Which of 14 sheets that contain gallium has an ionisation energy of 5.14 eV, within 0.05 eV? We calculate the ionisation energy for one candidate at a time, using PBE+D3(BJ) in the unnamed plane-wave code.

The table below lists the mean nearest-neighbour distance of each candidate. These values come from earlier calculations.

```
candidate           form  mean nearest-neighbour distance (Å)
Ga3InSe4        2 layers                                 2.49
Ga3SeS2     single layer                                 2.37
GaInSe2         3 layers                                 2.57
Li3AlGa2S6  single layer                                 2.33
GaSe            2 layers                                 2.46
GaIn3Se3S       2 layers                                 2.54
GaInTeSe        2 layers                                 2.64
GaIn2Se3        2 layers                                 2.53
AlGaTe2         2 layers                                 2.58
GaTeCl      single layer                                 2.35
Ga3Te2Se        2 layers                                 2.52
GaS             3 layers                                 2.34
ZnGa2S4         2 layers                                 2.28
Ga2SeS      single layer                                 2.38
```

Earlier results for sheets that contain gallium show a trend. Those with a larger mean nearest-neighbour distance mostly have a lower ionisation energy. I used this to choose the next candidate.

1. For GaTeCl, the first candidate, we get 6.50 eV.
2. The result is above the target. The next candidate should have a larger mean nearest-neighbour distance. We choose GaInTeSe, at 2.64 Å. It gives 5.16 eV.

This result is within the tolerance, so the search is over. This is the crystal we wanted.